Dependence of the Fermi velocity of YB2 (P6/mmm) on strain along [11-20] under uniaxial stress

Target: a Fermi velocity of 5.86 ×10⁵ m/s for YB2 (P6/mmm), to within 0.01 ×10⁵ m/s. Variable: strain along [11-20] under uniaxial stress. Calculations: PBEsol, VASP. Calculations are available only at -3, -2, -1 and 0 %.

At 0 %, the calculation yields 6.10 ×10⁵ m/s.

The value from the first run, taken at the outermost setting, was too high. This left one side of the range open, and −2 % was tried next, with the result 5.99 ×10⁵ m/s.

A further step in the same direction, to −3 %, gives 5.86 ×10⁵ m/s.

This meets the target within the tolerance. No further runs were made.